At which biaxial strain in the (0001) plane does the in-plane stress of LiAlO2 (R-3m) come to −13.470 GPa, within 1.000 GPa? This is determined below with PBEsol+D3 in SIESTA. The settings considered here are restricted to -2.4, -1.2, +1.2 and +2.4 %.

Starting at +1.2 %, the calculation gives 5.675 GPa.

It is known that more stretching needs more tensile stress. With the current value too high, the calculation was therefore repeated at −2.4 %, which yielded −13.364 GPa.

The target is thus reached within the tolerance, and the search was completed after two runs.